Among 13 crystals that contain cobalt, we seek a mean nearest-neighbour distance of 2.534 Å, within 0.010 Å. Each trial is one SevenNet-l3i5 calculation in SevenNet. The candidates, with their known mean atomic mass:

```
candidate       structure  mean atomic mass (u)
Lu2Zn4CoPb4          Pmm2                136.29
CoMoSi4            P4/mmm                 44.54
Co2Cu2PtIr           P3m1                105.38
Co2NiRu3           P4/mmm                 79.96
MnFe2CoGe2           P3m1                 61.80
MnCoNi2              P2/m                 57.81
MnCoMo2Ge2           P3m1                 75.17
Fe2Co3Ni3           P-4m2                 58.07
Al4CoNi2Cu           Pmmm                 43.47
La2CoCuO6             R-3                 49.63
Al2CoRh            P4/mmm                 53.95
HfCoSb       half-Heusler                119.73
CoRu                P-3m1                 80.00
```

For crystals that contain cobalt, earlier results show that those with a higher mean atomic mass mostly have a larger mean nearest-neighbour distance, so the choice follows mean atomic mass.

First, MnCoMo2Ge2. Its mean nearest-neighbour distance comes out as 2.492 Å.

Since the value is too low, CoRu follows, its mean atomic mass being higher at 80.00 u. It yields 2.539 Å.

This crystal meets the tolerance and ends the search.